## Screening of crystals that contain lithium for a target minimum direct gap

Which of 10 crystals that contain lithium has a minimum direct gap of 1.948 eV, within 0.100 eV, is determined by calculating the minimum direct gap for one candidate at a time with LDA in FLEUR. Structural relaxation had been carried out separately, with r2SCAN, prior to these calculations.

The mean atomic mass is already known for each candidate and is listed below.

<table>
<tr><th>candidate</th><th>mean atomic mass (u)</th></tr>
<tr><td>LiO (P6_3/mmc)</td><td>11.47</td></tr>
<tr><td>Li2S (P6_3/mmc)</td><td>15.31</td></tr>
<tr><td>Li3N (P6_3/mmc)</td><td>8.71</td></tr>
<tr><td>LiAlS2 (I-42d)</td><td>24.51</td></tr>
<tr><td>LiCl (rock salt)</td><td>21.20</td></tr>
<tr><td>LiNbO3 (P4mm)</td><td>29.57</td></tr>
<tr><td>Li3Bi (Fm-3m)</td><td>57.45</td></tr>
<tr><td>LiZnN (half-Heusler)</td><td>28.78</td></tr>
<tr><td>Li2TaNbO6 (Fm-3m)</td><td>38.37</td></tr>
<tr><td>LiZnAs (half-Heusler)</td><td>49.08</td></tr>
</table>

The choice is guided by earlier results for crystals that contain lithium, in which a higher mean atomic mass mostly came with a smaller minimum direct gap.

The minimum direct gap of LiAlS2, taken first, comes out as 3.361 eV. A higher mean atomic mass is sought because the last value is too high. The candidate Li2TaNbO6 (38.37 u) is taken and gives 1.921 eV. The result for Li2TaNbO6, 1.921 eV, meets the target.